Calculations with r2SCAN in VASP are used to find the biaxial strain in the (110) plane at which Rb2CaH4 (I4/mmm) has a mean nearest-neighbour distance of 2.3955 Å. A deviation of up to 0.0030 Å is accepted. The search is limited to the settings -3, -2, -1 and 0 %, since runs are possible there and nowhere else.

The search starts at 0 %. The result is 2.4485 Å. The current result is too high, and stretching a crystal usually moves its atoms apart. The search therefore continues with -2 %, which gives 2.4137 Å. By a linear estimate from the last two runs, the target lies at about -3.0 %. The next run uses the nearest setting, -3 %, and gives 2.3968 Å. This is within the tolerance, and the search ends after three runs.